We searched for the shear strain ε_xz that brings the energy above the undeformed crystal of ZnGeP2 (chalcopyrite) to 0.9 meV/atom within 0.3 meV/atom, using PBE in the unnamed code. The calculations are limited to +0.4, +0.8, +1.2, +1.6 and +2 %.

Starting at +1.2 %, we obtain 2.3 meV/atom.
With the value too high and given that the energy rises as the crystal is deformed further, the search continues at +0.4 %: 0.3 meV/atom.
The results at +0.4 % and +1.2 % enclose the target. At +0.8 %, between them, we get 1.0 meV/atom.
The result is within tolerance, which ends the search after three runs.